# Adjustment of biaxial strain in the (10-10) plane to reach the required volume per atom of GaInAs2 (P3m1)

This memo records a search for the biaxial strain in the (10-10) plane at which GaInAs2 (P3m1) has a volume per atom of 26.00 Å³, within 0.05 Å³, using PBE in VASP. Calculations can be carried out for -3, -2, -1 and 0 % only, and at no other setting.

The first run, at −1 %, gives 26.33 Å³. Stretching a crystal usually gives it more volume. With the value too high, this points to −2 % as the next setting. Result: 25.98 Å³. The result meets the target of 26.00 Å³ within tolerance. The search ends after two runs. Interpolation between the runs puts exactly 26.00 Å³ at about −1.94 %.